Which of the crystals of two elements has the wanted Young's modulus

We seek, among 10 crystals of two elements, one with a Young's modulus of 81.58 GPa (tolerance 6.00 GPa). Candidates are calculated one by one with PET-OMat-S in UPET 0.3.1. The candidates and their mean nearest-neighbour distances, as found in earlier calculations, are given in the table.

| candidate | mean nearest-neighbour distance (Å) |
|---|---|
| CoRh (Cmcm) | 2.4533 |
| FeCo (CsCl type) | 2.4614 |
| Al3Co (R-3m) | 2.5448 |
| Ga3Ge2 (P4/mbm) | 2.7232 |
| Pd3Ir (C2/c) | 2.7022 |
| AlP (rock salt) | 2.5313 |
| TaAl2 (Cmmm) | 2.7409 |
| ScCd (CsCl type) | 3.0704 |
| TaC (NiAs type) | 2.2812 |
| Nb2Cu (P4/mmm) | 2.6114 |

Earlier results for crystals of two elements show that those with a larger mean nearest-neighbour distance mostly have a lower Young's modulus. This guides the choice.

Starting with TaAl2, the calculated Young's modulus is 183.57 GPa. The value is too high. Moving to a larger mean nearest-neighbour distance, ScCd (3.0704 Å) gives 83.67 GPa. That matches the target within the tolerance, and the search is complete after two runs.